Using VASP 6.6.1 with PBE, we change the strain along [010] under uniaxial stress for Ta2WCN2 (Amm2) until its transverse strain lies within 0.080 % of -0.757 %. No setting other than -3, -1.5, +1.5 and +3 % can be run.

The first run, at -1.5 %, gives 0.407 %. So far the result is too high, and a crystal that is stretched in one direction usually shrinks across it. The search therefore moves to +1.5 % and obtains -0.403 %.

From a straight line through the last two points, the target lies at about +2.8 %. At +3 %, the nearest available setting, the run gives -0.800 %. The result is close enough to -0.757 %, and the search ends here.